## Finding the share of Cl replaced by Br that gives InCl (single layer) a chosen lattice parameter a

Calculations with PBEsol in Quantum ESPRESSO 7.5 determine the share of Cl replaced by Br that brings the lattice parameter a of InCl (single layer) to 4.27 Å within 0.01 Å. Runs are possible only at 0, 25, 50, 75 and 100 %.

Run 1 at 50 %: 4.38 Å. Too high. One run does not show which way to go, so a second run at 0 %: 4.26 Å. This meets the target: 4.26 Å at 0 %, reached in two runs. Exactly 4.27 Å lies at about 4.2 %, interpolated between runs.